Target: an electron affinity of 1.324 eV (tolerance 0.010 eV) for BeO (wurtzite), adjusted through the thickness of a film with (11-20) faces. Method: PBEsol, VASP. Within this data set, the setting takes the values 5.4, 8.1, 10.8 and 13.5 Å only.

Starting at 10.8 Å, the calculation gives 1.265 eV. As the value is below the target and its dependence on the setting is not yet known, a further run was made at 8.1 Å, yielding 1.318 eV. This value lies within the tolerance of the target, and the search stops here.